Using GPAW at the PBEsol level, I search 8 films that contain iron for a net spin moment per atom of 2.181 μB, with a tolerance of 0.050 μB, calculating one candidate at a time.

For each candidate, earlier calculations provide the density of states near the Fermi level, which I list below.

```
candidate,crystal structure,film,DOS within 0.2 eV of the Fermi level (states/eV per atom)
Fe3Pd(111),Cu3Au type,6.4 Å,1.3
CrFeSi2(001),P2_1,4.5 Å,1.0
FeMoSi2(001),P2_1,4.7 Å,0.9
LiTiFePt(110),F-43m,8.3 Å,0.9
FeCo2Pt(110),Pmmm,8.4 Å,1.0
Fe2Ni(10-11),CdI2 type,7.9 Å,1.2
Fe2PdPt(100),I4/mmm,7.6 Å,1.0
FeNiF4(010),Cmmm,13.4 Å,0.8
```

In earlier results for films that contain iron, candidates with a higher density of states near the Fermi level mostly showed a larger net spin moment per atom. I choose the next candidate accordingly.

I begin with FeNiF4(010) and find a net spin moment per atom of 1.000 μB.

The result falls short of the target. I therefore choose CrFeSi2(001), whose density of states near the Fermi level is higher at 1.0 states/eV per atom, and obtain 0.629 μB.

CrFeSi2(001) does not follow the rule of thumb, indicating that factors other than the density of states near the Fermi level also count. With the result below the target, I move to Fe3Pd(111), whose density of states near the Fermi level of 1.3 states/eV per atom is higher. The calculation gives 2.187 μB.

This crystal matches the target of 2.181 μB within the tolerance, so it is the one I was looking for. The search took three runs.